Target: a density of 11.1 g/cm³, within 0.3 g/cm³. Candidates: 11 crystals of space group P2/m. Each is calculated in turn with MACE-MPA-0 in MACE 0.3.16. The mean atomic mass is known for all candidates and is given here.

| candidate | mean atomic mass (u) |
|---|---|
| TaNbAs4 | 95.6 |
| ZrHfNb2O8 | 48.6 |
| Ta2W2CN | 125.9 |
| Cu5Pt | 85.5 |
| ZrSi3O8 | 25.3 |
| Fe2CoNi | 57.3 |
| HfTi2N3 | 52.7 |
| CoNiCu2 | 61.2 |
| InCdS2Cl | 65.4 |
| HfTiCr2N4 | 48.3 |
| TiNb2Re | 105.0 |

For crystals of space group P2/m, mean atomic mass and density mostly rise together: a higher mean atomic mass, a higher density. This guides which candidate comes next.

The search starts with Ta2W2CN. The result is 16.2 g/cm³. That is too high. So the next candidate has a lower mean atomic mass: Cu5Pt, with 85.5 u. It gives 11.1 g/cm³. That matches 11.1 g/cm³. Search done after two runs.